Among 12 crystals that contain phosphorus, one with a density of 3.08 g/cm³, within 0.10 g/cm³, was sought. Each candidate was calculated in turn with CHGNet 0.3.0 in the chgnet package. Each candidate's mean atomic mass was known beforehand, as listed here.

```
candidate         mean atomic mass (u)
LaP (rock salt)                   84.9
Al12SbAs9P2 (Pm)                  49.2
RuP2 (Pnnm)                       54.3
Ta2AsP (Imm2)                    116.9
Zn2GeSnP4 (I-4)                   55.7
AlIn2P3 (P-3m1)                   58.3
InPO4 (Cmcm)                      35.0
LaZnPO (P4/nmm)                   62.8
MoP (WC type)                     63.5
NiP2O6 (P-31m)                    24.1
GaInP2 (Pmn2_1)                   61.6
Al3InP4 (R3m)                     40.0
```

Earlier results for crystals that contain phosphorus showed that those with a higher mean atomic mass mostly had a higher density. This guided the choice of candidates.

The search started from AlIn2P3, which gave 4.86 g/cm³. Being too high, this pointed to a crystal with a lower mean atomic mass. The choice was Al3InP4, with 40.0 u, and it gave 3.02 g/cm³. The search ended here, since this crystal was the one being looked for.